Target: a lattice parameter b of 6.029 Å for ZrTi3O8 (C2/m), within 0.003 Å. Setting: pressure. Method: PET-OMAD-S in UPET 0.3.1. The available settings are limited to 0, 3, 6 and 12 GPa.

We start at 0 GPa, which gives 6.043 Å.

The value so far is too high. Since pressure usually shortens the lattice parameters, the next run uses 3 GPa, which gives 6.028 Å. This result is within tolerance, and the search is done.